**Shear modulus across crystals that contain germanium: looking for a match to the target**

Among 11 crystals that contain germanium, the task is to find one with a shear modulus of 42.4 GPa, within 3.0 GPa. Candidates were run with PBEsol in GPAW 26.7.0, one by one. The volume per atom of each candidate is known from earlier calculations and listed below.

| candidate | volume per atom (Å³) |
|---|---|
| Be2SiGeAs2P2 (P1) | 18.086 |
| GeSn4C3 (P-43m) | 18.637 |
| Si2GeSnO8 (Immm) | 9.340 |
| GeO2 (P3_221) | 13.644 |
| CdGeO3 (R-3c) | 10.385 |
| GeO2 (P4_12_12) | 14.746 |
| SrAlGeH (P3m1) | 18.843 |
| GeSnSeS (P3m1) | 23.789 |
| Ba3GeTe4 (Pm-3m) | 38.902 |
| ZnNi2Ge (Heusler) | 11.732 |
| TiGeO3 (cubic perovskite) | 11.339 |

For crystals that contain germanium, previous calculations suggest a simple rule: where the volume per atom is larger, the shear modulus is mostly lower. The next candidate is picked accordingly.

The search begins with Be2SiGeAs2P2, which gives 60.9 GPa.

The result lies above the target. We therefore moved to a larger volume per atom and tried SrAlGeH (18.843 Å³), which gives 41.8 GPa.

That settles it. This crystal is the one looked for, after two runs in total.